Using VASP at the PBE level, I search 14 crystals of space group Pc for a minimum direct gap of 4.12 eV, with a tolerance of 0.10 eV, calculating one candidate at a time. Below, the candidates are listed with their mean atomic mass, which is already known.

```
candidate	mean atomic mass (u)
Cd2SiSnN4	53
SiGeO4	27
ZrSnS4	56
Zn2SiSnN4	42
Fe2SbAsS2	62
Mg2SiSnN4	31
HfCd2SiN4	61
HfSnS4	71
ZrTiO4	34
ZrHfSe4	98
HfZn2SnN4	60
TaAsP4O10	34
HfGeO4	53
Cd2SiGeN4	48
```

Earlier results for crystals of space group Pc show that those with a higher mean atomic mass mostly have a smaller minimum direct gap. I use this trend to guide the choice of the next candidate.

HfGeO4 is calculated first and gives 3.41 eV.

The value lies below the target, so I select Zn2SiSnN4, with a lower mean atomic mass of 42 u. I find 1.20 eV.

The result for Zn2SiSnN4 moved away from the target, against the rule of thumb, so the mean atomic mass is not all that matters. With the result below the target, I move to Mg2SiSnN4, whose mean atomic mass of 31 u is lower. The calculation gives 2.18 eV.

Too low. A crystal with a lower mean atomic mass comes next, namely SiGeO4 at 27 u, which gives 4.09 eV.

I therefore take this crystal as the one I was looking for, since its result meets the target within the tolerance. In total I made four runs.